Question: which of the 11 crystals of four elements has a band gap of 0.539 eV, within 0.100 eV? I calculate the band gap with r2SCAN+rVV10 in the unnamed plane-wave code, one candidate at a time.

I collect the formation energy of each candidate from earlier calculations in the table below.

| candidate | structure | formation energy (eV/atom) |
|---|---|---|
| GeBi2Te2S2 | I-4m2 | -0.0940 |
| Sn4Te2SeS | Pm | -0.3742 |
| Ti2BrN2Cl | Pmm2 | -1.8151 |
| In4TeSe2S | P3m1 | -0.5997 |
| Mn2Fe2Ni5Pt | P4mm | -0.1437 |
| Ba2TaInO6 | Fm-3m | -3.0541 |
| AlGaBN3 | P3m1 | -0.9223 |
| KZr2BiO6 | I-42m | -2.8428 |
| AlInBN3 | P3m1 | -0.5414 |
| SiGe3Sn4O16 | Imm2 | -1.9803 |
| Li2MgNb2O7 | I4/mmm | -2.6502 |

In earlier results for crystals of four elements, formation energies and band gaps mostly move in opposite directions, a higher formation energy with a smaller band gap. That guides which candidate I try.

I start with Mn2Fe2Ni5Pt: 0.000 eV.

Too low. I switch to a lower formation energy, choosing In4TeSe2S at -0.5997 eV/atom: 0.724 eV.

Drawing a straight line through the last two points, I expect the target near a formation energy of -0.4832 eV/atom. I take AlInBN3 (-0.5414 eV/atom) and get 1.407 eV.

The result for AlInBN3 moved away from the target, against the rule of thumb, so formation energy is not all that counts. I carry on. Since the value is too high, I pick Sn4Te2SeS, whose formation energy is higher at -0.3742 eV/atom. Result: 0.603 eV.

This is the crystal sought. Search finished after four runs.